## Finding the pressure at which Zr3Ti5Si8 (Pmm2) reaches a given mean nearest-neighbour distance

Using PBE in Quantum ESPRESSO 7.5, we search for the pressure at which the mean nearest-neighbour distance of Zr3Ti5Si8 (Pmm2) lies within 0.0020 Å of 2.6485 Å. In this exercise the calculations can be carried out only at the settings 0, 2, 4 and 6 GPa, so the answer must be chosen from among these values.

Our first run is made at 4 GPa, and it gives 2.6379 Å.

At this stage the value is too low. It is known that pressure usually brings the atoms closer together, and so the setting 0 GPa should bring the value closer to the target. The run gives 2.6531 Å.

If the last two results are joined by a straight line, the target falls at about 1.2 GPa. We calculate at 2 GPa, the available setting nearest to it, and get 2.6450 Å.

No available setting meets the tolerance. The target of 2.6485 Å lies between the results for the neighbouring settings 0 GPa and 2 GPa, but both miss it by too much. Of the two, 2 GPa comes closest, giving 2.6450 Å, and a straight-line interpolation between them places the target at about 1.1 GPa.